Search among crystals that contain aluminium for a target minimum direct gap

This search runs through 12 crystals that contain aluminium one at a time, calculating the minimum direct gap with PBEsol in GPAW 26.7.0, until one gives 1.8 eV within 0.1 eV. From earlier calculations, the volume per atom is known for each candidate. The values are:

```
candidate   structure  volume per atom (Å³)
Sr2TaAlS6        C2/m                21.042
AlGa2As3        P-4m2                23.008
AlCd2AgTe4      I-42m                31.784
Al2CuAgTe4        I-4                28.294
Al3BN4           P3m1                 9.439
YAlO3             R-3                11.209
KAlO2           Fd-3m                16.251
Li2AlGaTe4         Pc                29.575
Al5InAs2P4         Cm                22.040
AlInAs2         I-42d                25.290
Al4SeC2S          I-4                15.858
AlCuSeS            Cc                19.717
```

For crystals that contain aluminium, earlier results link a larger volume per atom to a smaller minimum direct gap in most cases. Candidates are chosen with this in mind.

The first candidate is KAlO2. Its minimum direct gap comes out as 2.9 eV. The result exceeds the target. Next comes Al5InAs2P4, whose volume per atom is larger at 22.040 Å³. Result: 1.7 eV. This matches 1.8 eV within the tolerance. The search ends here.